Target: a density of 9.631 g/cm³ for HfTiPb2O6 (P4/mmm), with a tolerance of 0.020 g/cm³. We vary the pressure and calculate each case with PBEsol in GPAW. The settings we can actually compute are 0, 3, 6 and 9 GPa, and no others.

At 0 GPa the result is 9.335 g/cm³.

We are too low at the moment. We know that pressure raises the density. That points to 6 GPa, which gives 9.626 g/cm³. That is within the tolerance, so the search stops here.